Calculations with PBEsol, run in VASP 6.6.1, are used to find the strain along [100] under uniaxial stress that gives InCd3 (Immm) a uniaxial stress of −2.0 GPa within 0.2 GPa. Runs can be carried out at the following settings only: -1.6, -0.8, +0.8 and +1.6 %.

Starting at −0.8 %, the result is −1.0 GPa. It is known that more stretching needs more tensile stress. With the current value too high, this points to −1.6 % as the next setting, which gives −1.9 GPa. This agrees with the target of −2.0 GPa within the tolerance. The search stops.